**Screening crystals of space group P-3m1 by effective electron mass**

Of 15 crystals of space group P-3m1, we looked for one with an effective electron mass of 0.41 mₑ to within 0.03 mₑ, calculating the effective electron mass with r2SCAN in VASP for one candidate at a time. The table below lists the band gap of each candidate from earlier calculations.

| candidate | band gap (eV) |
|---|---|
| BaHfP2O8 | 5.14 |
| CsAu3O2 | 2.21 |
| BeAl2C2 | 1.35 |
| BaSr2Hf3O9 | 4.27 |
| AlBiO3 | 1.91 |
| Mg2GeO4 | 4.22 |
| YAl5N6 | 0.58 |
| Hf2SnO6 | 3.26 |
| YGa5N6 | 1.00 |
| ScIn2N3 | 1.62 |
| AlAu2BiO4 | 0.54 |
| Ca2MgS3 | 2.97 |
| Y2O3 | 4.69 |
| YIn5N6 | 0.82 |
| SrAg2Te2 | 1.37 |

For crystals of space group P-3m1, a larger band gap had mostly come with a larger effective electron mass in earlier results, so the search followed that trend.

For the first candidate, CsAu3O2, the effective electron mass came out as 1.02 mₑ.

Too high: the next choice was AlAu2BiO4, whose band gap was smaller at 0.54 eV. The result was 0.34 mₑ.

A straight line through the last two results put the target at a band gap of about 0.71 eV. Of those left, YIn5N6 came nearest, at 0.82 eV, and gave 0.12 mₑ.

The step to YIn5N6 led away from the target, against expectation, so the band gap did not tell the whole story. The search continued. Since the result was too low, we chose AlBiO3, with a larger band gap of 1.91 eV. It gave 0.40 mₑ.

That matched the target of 0.41 mₑ, so the search stopped after four runs.